### Finding the pressure that gives MgO (rock salt) a chosen melting point

The question here is at which pressure the melting point of MgO (rock salt) reaches 3292.37 K, to within 30.00 K. We answer it with r2SCAN calculations in VASP. A machine-learned potential gave a first melting point, which was then corrected to r2SCAN. Any answer must be taken from the settings that can actually be run, which are 0, 1.5, 3 and 6 GPa.

Starting at 0 GPa, the result is 3196.13 K.

The first run used the setting at one end of the range, and its value came out too low. That leaves only the settings on one side, so 1.5 GPa is tried next. It gives 3285.95 K. This meets the target of 3292.37 K within the tolerance, so no further runs are needed.